# Searching among crystals that contain aluminium for a given band gap

The task is to find, among 13 crystals that contain aluminium, one whose band gap is 4.59 eV within 0.20 eV. Candidates are calculated one by one with revPBE, using SIESTA 5.4.2. The crystal structures had been relaxed beforehand with PBE. As a guide, the known mean atomic mass of each candidate is collected in the table that follows.

| candidate | structure | mean atomic mass (u) |
|---|---|---|
| Zn2Al2O5 | P6_3/mmc | 29 |
| ScAl3O6 | R3 | 22 |
| Y2AlBN4 | Cm | 34 |
| Al2Cu3Rh3 | R-3m | 69 |
| Al3CuPt | P-3m1 | 68 |
| LuAl2 | cubic Laves | 76 |
| Ti3Al3RhRu5 | P4mm | 69 |
| Al3GaO6 | R3 | 25 |
| AlFe2BiO6 | R3 | 44 |
| GaAlP2 | R3m | 40 |
| Al2GaBBi4 | P3m1 | 121 |
| Sc2AlN3 | C2/m | 26 |
| Al5Cu3Pt2 | P4/mmm | 72 |

Within crystals that contain aluminium, earlier results show the band gap mostly falling as the mean atomic mass rises, so that a higher mean atomic mass points to a smaller band gap. This guides the selection.

We begin with ScAl3O6, which gives 5.12 eV. This is too high, so a crystal with a higher mean atomic mass comes next: Zn2Al2O5, with 29 u. It gives 2.19 eV. Drawing a straight line through the last two points, one expects the target at a mean atomic mass of roughly 23 u. The nearest remaining crystal is Al3GaO6, with 25 u, which yields 4.60 eV. With this result inside the tolerance, the search among the crystals stops here.